Calculations with PET-OMat-S, carried out in UPET 0.3.1, are used to find the biaxial strain in the (100) plane at which W3MoO12 (P4) has a volume per atom of 13.48 Å³, to within 0.04 Å³. At settings other than -3, -2, -1 and 0 %, no runs could be done.

At 0 %, the first calculation yields 14.19 Å³. It is known that stretching a crystal usually gives it more volume. With the current value too high, the search therefore moves to -1 %, where the result is 13.95 Å³. A straight line through the last two runs reaches the target at about -3.0 %. The nearest available setting is -3 %, which gives 13.48 Å³. With this value the tolerance is met, and the search is complete.